Step by step: reaching a chosen mean nearest-neighbour distance in Ga2SeS (single layer) by changing the biaxial strain in its plane

Here we search for the biaxial strain in its plane that gives Ga2SeS (single layer) a mean nearest-neighbour distance of 2.454 Å, with a tolerance of 0.001 Å, by running CHGNet 0.3.0 calculations in the chgnet package. Runs are available at 0, +1, +2 and +4 % and at no other settings.

A first calculation at +2 % yields 2.442 Å.

A value that is too low can be corrected with some basic physics: stretching a crystal usually moves its atoms apart. So we move to +4 %. This gives 2.454 Å.

That result is close enough to 2.454 Å, and we can stop.